The task is to find the biaxial strain in the (110) plane at which LaAlO3 (cubic perovskite) has a mean nearest-neighbour distance of 2.047 Å, to within 0.002 Å. The calculations use PBEsol in VASP 6.6.1. The calculations can be set up for the following settings and no others: -3, -1.5, 0, +1.5 and +3 %.

The first run, at -1.5 %, gives 2.020 Å.

The value so far is too low. Since stretching a crystal usually moves its atoms apart, the next run uses +1.5 %. It gives 2.047 Å.

This falls within the tolerance. The search is complete after two runs.